This brief records a search among 14 crystals that contain tellurium for a minimum direct gap of 0.762 eV (tolerance 0.070 eV). Each candidate is calculated in turn with VASP 6.6.1 at the PBE level.

The formation energy of each candidate is known from earlier calculations and is listed below.

| candidate | structure | formation energy (eV/atom) |
|---|---|---|
| ScTlTeSe | R3m | -1.0794 |
| CdPb2Te2Se | P-3m1 | -0.4170 |
| Mg5TeSeS3 | Imm2 | -1.2479 |
| CsGaTeSe | Fmmm | -0.8066 |
| Mg2HgTe3 | Imm2 | -0.6284 |
| AlGaAg2Te4 | I-4 | -0.3235 |
| Cd4Te3Se | Cm | -0.4860 |
| Bi4AsTe4I | C2/m | -0.1698 |
| Be4TeO7 | F-43m | -2.1751 |
| Mg5TeS4 | I-4m2 | -1.2805 |
| MgCdTeS | R3m | -0.8096 |
| KLaTeS | R3m | -1.6844 |
| Mg2Zn3Te4Se | R3m | -0.6447 |
| GaCuTeS | I2_12_12_1 | -0.3728 |

For crystals that contain tellurium, previous results indicate that the minimum direct gap is mostly smaller where the formation energy is higher. The choice of candidates is guided accordingly.

CsGaTeSe is calculated first. Its minimum direct gap is 1.714 eV. The result is too high, so a crystal with a higher formation energy is taken next: Bi4AsTe4I, with a formation energy of -0.1698 eV/atom. It gives 0.150 eV. A linear estimate places the target at a formation energy of about -0.4190 eV/atom. The closest remaining choice, CdPb2Te2Se with -0.4170 eV/atom, returns 0.710 eV. With this result inside the tolerance, the crystal is identified and the search stops.